Calculations in VASP with PBEsol give the density of one candidate at a time. The search covers 15 crystals of space group I4/mmm. The target is 7.63 g/cm³, within 0.40 g/cm³. For every candidate, the mean atomic mass is known in advance:

| candidate | mean atomic mass (u) |
|---|---|
| SrAl2Ag2 | 71.5 |
| Cd3PbSe2S2 | 95.8 |
| Ba3SnO4 | 74.3 |
| TlPd3 | 130.9 |
| Rb4HCl3 | 56.2 |
| Ba2Fe2S2OF2 | 56.1 |
| Cu4Ag3 | 82.5 |
| Mg3Br4F2 | 47.8 |
| YCu2PS2 | 51.8 |
| Ti4Al3Cu | 42.0 |
| Ba4TiRuSn2O12 | 56.4 |
| LaSi2 | 65.0 |
| Ag3BrCl2 | 79.1 |
| LuAu2B2C | 100.4 |
| BaZn2As2 | 83.6 |

Earlier results for crystals of space group I4/mmm show a trend. Those with a higher mean atomic mass mostly have a higher density. This guides the choice.

1. First up: Ba2Fe2S2OF2, with a density of 5.36 g/cm³.
2. The value is below the target. Next is SrAl2Ag2, with a higher mean atomic mass of 71.5 u. It gives 5.46 g/cm³.
3. Too low. We move to a higher mean atomic mass and pick BaZn2As2 (83.6 u). The result is 6.25 g/cm³.
4. A straight line through the last two results puts the target at a mean atomic mass of about 104.7 u. Of those left, LuAu2B2C comes nearest, at 100.4 u. It gives 12.51 g/cm³.
5. That is too high. So a crystal with a lower mean atomic mass comes next: Cd3PbSe2S2, whose mean atomic mass is 95.8 u. It gives 7.06 g/cm³.

After five runs, no match has turned up. The guiding rule, together with these results, places the wanted mean atomic mass between 95.8 u and 100.4 u. No candidate left to try lies inside that window. Of all the crystals computed, Cd3PbSe2S2 came nearest, with 7.06 g/cm³.